# Tuning the lattice parameter a of AlRu (CsCl type) by share of Ru replaced by Pt

The question was at which share of Ru replaced by Pt the lattice parameter a of AlRu (CsCl type) reached 3.048 Å, within 0.004 Å. I answered it with calculations using PBEsol in VASP 6.6.1. Only the settings 0, 37.5, 62.5, 87.5 and 100 % were available for runs, so I could not check anything in between.

The first run, at 100 %, gave 3.061 Å. The result from the first run, made at an end setting, was too high. Because no setting existed past that end, the search could only continue in one direction, and 62.5 % gave 3.016 Å.

The last two runs, joined by a straight line, pointed to about 89 %. The closest setting I could use was 87.5 %, and it gave 3.046 Å. Since that was close enough to 3.048 Å, no further runs were needed.